We search 11 crystals of three elements for a formation energy of −3.61 eV/atom, within 0.10 eV/atom, and calculate the formation energy for one candidate at a time with r2SCAN in the unnamed code. From earlier calculations, I already know the mean nearest-neighbour distance of every candidate:

```
candidate	mean nearest-neighbour distance (Å)
In3Ni2Cu (Cmmm)	2.6154
TiPtMo2 (P4_2/mmc)	2.5629
Ta6RhIr (Pm-3)	2.6432
HfGeO4 (P-6m2)	1.7787
Y6Al2N (Fm-3m)	2.5827
Na3ClF2 (C2/c)	2.3263
GeSb2Se4 (I-4m2)	2.8183
SrHfO3 (R-3)	2.1313
GaAuTe2 (I-42d)	2.6754
HfRhP (half-Heusler)	2.5682
Al2BiAs (P-4m2)	2.5635
```

Earlier results for crystals of three elements show that those with a larger mean nearest-neighbour distance mostly have a higher formation energy. I use this to guide the choice.

1. The first candidate is Na3ClF2, and its formation energy is −2.58 eV/atom.
2. With the result above the target, we turn to a smaller mean nearest-neighbour distance. The candidate SrHfO3 has a mean nearest-neighbour distance of 2.1313 Å and gives −3.57 eV/atom.

The result falls within the tolerance, so this is the crystal the search is after.